The biaxial strain in the (11-20) plane is varied until the static permittivity of La2O3 (P-3m1), calculated with PBEsol in VASP 6.6.1, lies within 0.1 of 24.9. The choice is limited to -4.5, -3, -1.5 and 0 %, since runs are possible only there.

The first result, at 0 %, is 26.2.

At the first setting, which lies at one end of those available, the value is too high. It follows that the next candidate is -1.5 %. This run gives 24.9. That lies close enough to the target of 24.9, and the search stops here.